On the pressure at which SiO2 (I-42d) attains a set minimum direct gap

The pressure is to be found at which SiO2 (I-42d) has a minimum direct gap of 6.770 eV, within 0.005 eV. Calculations are done with LDA in GPAW 26.7.0. The crystal structures had been relaxed with a different method, r2SCAN, before these calculations. Runs can be performed at the following settings only: 0, 2, 4 and 8 GPa.

The first run is made at 0 GPa. Result: 6.674 eV. An extreme setting was used first and produced a result below the target. Only one side of the range is left to search. 4 GPa gave 6.714 eV.

A linear estimate from the last two runs puts the target near 9.6 GPa. The closest setting available is 8 GPa, which gives 6.769 eV. The target of 6.770 eV is met within the tolerance. The search is complete after three runs.